At which pressure does the maximum zone-centre phonon frequency without LO shift of LaAlO3 (cubic perovskite) come to 679.5 cm⁻¹, within 4.0 cm⁻¹? We find out with PBE in Quantum ESPRESSO 7.5. The runs exist for 0, 3, 6, 9 and 12 GPa, and for no other settings.

We start at 0 GPa. The result is 640.7 cm⁻¹. With the first run placed at the extreme end of the range and its result too low, the search could only move in one direction. 3 GPa was therefore tried next, giving 660.0 cm⁻¹.

The linear estimate from the last two runs is about 6.0 GPa. The nearest setting we can use is 6 GPa. The result is 678.5 cm⁻¹. This meets the target of 679.5 cm⁻¹. The search ends.

Here are all the runs in order.

```
pressure (GPa)  max. phonon at Γ, no LO shift (cm⁻¹)
0                                              640.7
3                                              660.0
6                                              678.5
```